Screening films that contain titanium for a target density of states near the Fermi level

The aim is to find, among 14 films that contain titanium, one with a density of states near the Fermi level of 0.458 states/eV per atom within 0.030 states/eV per atom. Candidates are calculated one by one using PBE in VASP 6.6.1.

Values of mean nearest-neighbour distance from earlier calculations are available for all candidates:

| candidate | crystal structure | film | mean nearest-neighbour distance (Å) |
|---|---|---|---|
| ZrTiN2(10-10) | R-3m | 4.5 Å | 2.004 |
| TiO(10-10) | P-62m | 16.0 Å | 2.023 |
| HfTiN(100) | Pmn2_1 | 7.9 Å | 2.064 |
| TiNi(100) | – | 8 Å, Ti at the surface | 2.482 |
| ZrTiCoSi2(100) | I-4m2 | 3.8 Å | 2.435 |
| TiTa2VSi4(100) | – | 7 Å, V at the surface | 2.536 |
| TiMoN(100) | I-4m2 | 6.4 Å | 2.041 |
| LiTiO2(110) | P4/mmm | 10.5 Å | 1.989 |
| TiAlRh2(110) | – | 8 Å, Ti at the surface | 2.575 |
| TiVO4(010) | Cmmm | 9.9 Å | 1.894 |
| TiWO4(100) | Imm2 | 6.0 Å | 1.858 |
| TiTaN(100) | Cmmm | 7.0 Å | 2.092 |
| Hf2TiN3(110) | I4/mmm | 4.5 Å | 2.162 |
| TiNb(100) | Cmmm | 9.8 Å | 2.756 |

The choice of candidate is guided by earlier results for films that contain titanium: in these, the mean nearest-neighbour distance and density of states near the Fermi level mostly rise together, so a larger mean nearest-neighbour distance points to a higher density of states near the Fermi level.

The search starts with TiMoN(100). Its density of states near the Fermi level comes out at 0.879 states/eV per atom. The result lies above the target. We therefore move to a smaller mean nearest-neighbour distance and try TiWO4(100) (1.858 Å), which gives 0.378 states/eV per atom. Linear estimate for the mean nearest-neighbour distance at the target: about 1.887 Å. Nearest remaining candidate: TiVO4(010), at 1.894 Å, giving 0.350 states/eV per atom. This goes against expectation: TiVO4(010) brings the value further from the target, so factors other than the mean nearest-neighbour distance play a part. The search proceeds. As the value falls short of the target, a crystal with a larger mean nearest-neighbour distance is chosen next. This is LiTiO2(110), at 1.989 Å, and the result is 0.279 states/eV per atom. The rule of thumb fails for LiTiO2(110), whose result lies further from the target. The mean nearest-neighbour distance alone does not decide the outcome, and the search carries on. As the value falls short of the target, a crystal with a larger mean nearest-neighbour distance is chosen next. This is TiO(10-10), at 2.023 Å, and the result is 0.460 states/eV per atom. The value is close enough to 0.458 states/eV per atom, so this is the crystal required.